Locating the strain along [001] under uniaxial stress that yields a desired volume per atom for Ir5Ru (C2/m)

For Ir5Ru (C2/m), we vary the strain along [001] under uniaxial stress until the volume per atom matches 14.306 Å³ to within 0.010 Å³, calculated with MACE-MPA-0 in MACE 0.3.16. Only the settings -3.6, -2.4, -1.2 and 0 % are admissible for the calculations.

At -1.2 %, the initial calculation yields 14.225 Å³.

0 % is chosen next because the value is too low and stretching a crystal usually gives it more volume. This run gives 14.306 Å³.

No further adjustment is required, as this result meets the tolerance.